### Target density of Tl2SnCl6 (Fm-3m) reached through the share of Tl replaced by Cs

For Tl2SnCl6 (Fm-3m), the share of Tl replaced by Cs giving a density of 4.300 g/cm³ (within 0.070 g/cm³) is determined by a series of r2SCAN+rVV10 runs in the unnamed code. No settings other than 0, 25, 50, 75 and 100 % were considered in the runs.

The search is started at 100 %, which gives 3.648 g/cm³. A value that is too low was obtained in the first run, which used the extreme setting. Only one side is therefore left, and 75 % is run next, giving 3.989 g/cm³. From the last two runs, a straight line suggests about 52 %. The closest setting available is 50 %, which yields 4.343 g/cm³. This is within the tolerance, and the search is ended.